I used PBE in the unnamed code to find which of 9 oxygen-doped crystals that contain nitrogen reaches a change in volume per atom of -0.448 %. The tolerance was 0.060 %, and each run covered one candidate.

Earlier calculations give the distance to the site's neighbours of each candidate. Here they are:

| candidate | crystal structure | defect | mean distance to neighbours (Å) |
|---|---|---|---|
| Al2Ga3InN6 | Cm | O-doped, cell of 36 atoms | 2.018 |
| HfWN2 | P-6m2 | O-doped, cell of 36 atoms | 2.283 |
| YSc2N3 | Cmcm | O-doped, cell of 24 atoms | 2.359 |
| CrN | I4/mmm | O-doped, cell of 32 atoms | 2.137 |
| Sc4In3N7 | C2/m | O-doped, cell of 28 atoms | 2.354 |
| YSc3AlN5 | R3m | O-doped, cell of 30 atoms | 2.339 |
| InN | wurtzite | O-doped, cell of 36 atoms | 2.260 |
| GaN | zinc blende | O-doped, cell of 32 atoms | 2.056 |
| ScN | P6_3/mmc | O-doped, cell of 32 atoms | 2.225 |

The choice was guided by earlier results for oxygen-doped crystals that contain nitrogen. In those, a larger distance to the site's neighbours mostly came with a smaller change in volume per atom. The search began with O-doped ScN. That gives -0.277 %. That is too high. So the next candidate has a larger distance to the site's neighbours: O-doped InN, at 2.260 Å. It gives 0.609 %. O-doped InN took the result further from the target. That shows the distance to the site's neighbours is only a rough guide. Since the value is too high, O-doped YSc2N3 is chosen for its larger distance to the site's neighbours of 2.359 Å. Its result is -0.462 %. That settles it, after three runs in total.